This memo tracks a search on SiSn7 (P3m1). The biaxial strain in the (0001) plane is varied until the strain normal to the plane is 0.314 % within 0.080 %. All runs use PBEsol in VASP. Results can be obtained only for -1.5, -0.75, +0.75 and +1.5 %.

At -1.5 %, the first calculation gives 0.806 %. The last result was too high. The next step follows because a crystal that is stretched in a plane usually gets thinner across it. It is +0.75 %, which gives -0.477 %.

A straight line through the last two runs reaches the target at about -0.64 %. The nearest available setting is -0.75 %. It gives 0.359 %. That meets the target of 0.314 % within the tolerance. No further runs are needed.

Run log, in chronological order:

```
strain (%)  normal strain (%)
-1.5                    0.806
0.75                   -0.477
-0.75                   0.359
```